## Search for the biaxial strain in the (0001) plane that gives ZnCd2HgS4 (P3m1) a target mean nearest-neighbour distance

At which biaxial strain in the (0001) plane does ZnCd2HgS4 (P3m1) have a mean nearest-neighbour distance of 2.4537 Å? A deviation of up to 0.0010 Å is accepted. The search uses PET-OMAD-S calculations run in UPET 0.3.1. No runs can be made at settings other than -1.6, -0.8, 0, +0.8 and +1.6 %.

The first run is made at 0 %. It gives 2.4503 Å. The current value is too low. It is known that stretching a crystal usually moves its atoms apart. The next setting is chosen on that basis. The run uses +1.6 %. It gives 2.4629 Å. A straight line through the last two runs reaches the target at about +0.43 %. The nearest available setting is +0.8 %. It gives 2.4567 Å. Between 0 % and +0.8 % there is no further setting. Their results enclose the target of 2.4537 Å. Each result is outside the tolerance. The nearest is +0.8 %. It gives 2.4567 Å. The target would be reached at about +0.42 % on a straight line.